I wanted to find out which of 12 crystals of four elements had a formation energy of -1.3293 eV/atom, within 0.1000 eV/atom. The candidates were calculated one at a time with PBEsol in VASP. The table below lists the volume per atom of each candidate, taken from earlier calculations.

```
candidate   structure  volume per atom (Å³)
GaIn2As2P        Immm                 20.63
La6ZnGeC2      P4/mmm                 26.39
Ti4MnFeO8       F-43m                 10.71
CaH12Br2O6       P321                 10.35
Ga2In2SbP3       Fmm2                 24.59
LaLuAl2O6       P-3m1                 12.30
Sr2HgOsO6       Fm-3m                 14.29
V2SiAs2S2       P-6m2                 17.32
Mn4Fe4CO         Pmmm                 10.74
GaIn2Sb2N        P3m1                 25.63
Si4GePbN8       F-43m                  9.58
LaCu2PS2       I4/mmm                 21.87
```

Earlier results showed a trend for crystals of four elements: those with a larger volume per atom mostly had a higher formation energy. This guided which candidate was tried.

For the first candidate, V2SiAs2S2, the formation energy was -0.1282 eV/atom.

To bring the value down, a candidate with a smaller volume per atom was needed. The choice was CaH12Br2O6, at 10.35 Å³, and its result was -1.2861 eV/atom.

This matched the target of -1.3293 eV/atom, and the search was stopped.